This search goes through 13 crystals that contain oxygen to find one with a density of 5.662 g/cm³, within 0.100 g/cm³. Candidates are calculated one by one with SevenNet-0+D3(BJ), using SevenNet 0.13.0.

The mean atomic mass is known for all candidates and is given below.

| candidate | mean atomic mass (u) |
|---|---|
| SiGeO4 (C2) | 27.5 |
| SnSiO4 (Cmmm) | 35.1 |
| La2TaAlO7 (Cmmm) | 54.3 |
| MgZn2Cd3O6 (C2) | 49.0 |
| BaSrZrTiO6 (P4_2/m) | 46.0 |
| GeSnO4 (P2_1/c) | 42.6 |
| LiTa2AuO6 (R3) | 66.2 |
| NaLiTa2O6 (Pmm2) | 48.8 |
| In2SiGeO7 (Cm) | 40.2 |
| NaSr3SbO6 (R-3c) | 45.8 |
| K2SiO3 (Cmcm) | 25.7 |
| GeSnO4 (P6_3mc) | 42.6 |
| Ca2NbBiO6 (Amm2) | 47.8 |

To decide which candidate to try, we use what is known about crystals that contain oxygen. Earlier results show that those with a higher mean atomic mass mostly have a higher density. Candidate 1 is SiGeO4, with a calculated density of 3.006 g/cm³. The value is short of the target, so a crystal with a higher mean atomic mass comes next. For GeSnO4 (P6_3mc), with 42.6 u, the result is 2.824 g/cm³. Here the rule of thumb fails. The result for GeSnO4 (P6_3mc) moved away from the target, so the mean atomic mass is not the whole story. We keep searching. To raise the result, we choose a higher mean atomic mass. The candidate La2TaAlO7 (54.3 u) gives 6.394 g/cm³. Linear estimate: a mean atomic mass of about 51.9 u. Nearest candidate left: MgZn2Cd3O6, with 49.0 u. Result: 5.713 g/cm³. The result lies within the tolerance around the target, which makes this crystal the answer to the search.